# Candidates from crystals that contain sulfur for a given width of the top valence band

Question: which of 10 crystals that contain sulfur has a width of the top valence band of 2.32 eV, within 0.10 eV? The width of the top valence band is calculated for one candidate at a time, with r2SCAN in the unnamed code.

The table below gives the shortest interatomic distance of the candidates as found in earlier calculations.

| candidate | structure | shortest distance (Å) |
|---|---|---|
| Cu2ZnSnS4 | I-4 | 2.30 |
| CuInS2 | chalcopyrite | 2.31 |
| BaS3 | P-42_1m | 2.08 |
| BeS | zinc blende | 2.11 |
| PbS | rock salt | 2.99 |
| RbScS2O8 | P-3m1 | 1.45 |
| MgS | rock salt | 2.60 |
| Ga2S3 | P-3m1 | 2.33 |
| FeS2 | Pnnm | 2.22 |
| CdS | wurtzite | 2.54 |

Earlier results for crystals that contain sulfur show that those with a larger shortest interatomic distance mostly have a larger width of the top valence band. This guides the choice. First candidate: Ga2S3, with a width of the top valence band of 0.97 eV. The result is below target. Next comes MgS, whose shortest interatomic distance is larger at 2.60 Å, and it gives 2.34 eV. Match found. The search ends with this crystal.